To find the biaxial strain in the (001) plane that gives GaInAsN (Pm) a volume per atom of 19.57 Å³ (within 0.02 Å³), we ran a series of PBE calculations in VASP. For this question, the choice is limited to -0.5, 0, +0.5 and +1 %, since those are the only settings at which runs are possible.

At −0.5 %, the result is 19.43 Å³. The current value is too low, and stretching a crystal usually gives it more volume. This points to +0.5 % as the next setting. The run gives 19.71 Å³. The last two runs suggest, by a straight line, a setting of about 0.00 %. At 0 %, the closest available, the result is 19.57 Å³. This falls inside the tolerance, so no further runs are needed. In total the search took three runs.

The table below lists all runs described above, in the order in which they were made.

| strain (%) | volume per atom (Å³) |
|---|---|
| −0.5 | 19.43 |
| 0.5 | 19.71 |
| 0 | 19.57 |